### Selection from point defects in crystals that contain nitrogen by change in volume per atom

Among 12 point defects in crystals that contain nitrogen, one with a change in volume per atom of 10.7 %, within 0.2 %, was to be found. Candidates were calculated one at a time with r2SCAN in the unnamed plane-wave code.

The table below gives the distance to the site's neighbours for each candidate, as obtained in earlier calculations.

| candidate | crystal structure | defect | mean distance to neighbours (Å) |
|---|---|---|---|
| AlGa5N6 | P3m1 | Pb-doped, cell of 48 atoms | 2.21 |
| NbMoN2 | P3m1 | Zr-doped, cell of 32 atoms | 2.30 |
| Y6ScGaN8 | C2/m | 12.5% O | 2.54 |
| InN | zinc blende | Se-doped, cell of 32 atoms | 2.59 |
| TiNb4N5 | I4/mmm | W-doped, cell of 50 atoms | 2.20 |
| Ge3N4 | P6_3/m | 16.7% Ag | 2.07 |
| Zr4Hf3N7 | C2/m | C-doped, cell of 28 atoms | 2.26 |
| Sc5N4 | R-3m | 6.25% P | 2.43 |
| MgCN2 | R-3m | In-doped, cell of 64 atoms | 2.38 |
| Hf3N4 | I-43d | Ba-doped, cell of 28 atoms | 2.69 |
| Sc3HfN4 | Pm-3m | O-doped, cell of 32 atoms | 2.30 |
| Zr5HfN6 | P-1 | Ti-doped, cell of 24 atoms | 2.25 |

The candidates were chosen with the help of earlier results for point defects in crystals that contain nitrogen, in which a larger distance to the site's neighbours mostly goes together with a larger change in volume per atom. For O-doped Sc3HfN4, the first candidate, the change in volume per atom came out as −0.1 %. Too low a result was obtained, and the next candidate, Ba-doped Hf3N4, was picked for its larger distance to the site's neighbours of 2.69 Å. Its result is 10.8 %. This crystal is therefore the one that was looked for, and the search was ended there.